Using rev-vdW-DF2 in Quantum ESPRESSO 7.5, we search for the strain along [11-20] under uniaxial stress at which the phonon-limited electron mobility at 300 K across the stress of SiC (P-6m2) equals 164.3 cm²/(V s) within 3.0 cm²/(V s). Mobilities combine HSE06 bands (VASP) with GGA electron–phonon couplings (Quantum ESPRESSO). The available runs cover -3, -2, -1 and 0 %, and no other settings.

We start at 0 % and get 182.4 cm²/(V s). With -2 %, the next run gives 158.8 cm²/(V s). This is the only direction left, because the first run used the last setting at one end of the range and its value was too high. One of the runs at -2 % and 0 % is above the target and the other below, so we go to -1 % in between. The result is 172.2 cm²/(V s). None of the available settings works. The results for the neighbouring settings -2 % and -1 % lie on either side of 164.3 cm²/(V s), each outside the tolerance. The best we can offer is -2 %, at 158.8 cm²/(V s). A straight line between the two results gives about -1.6 % for the target.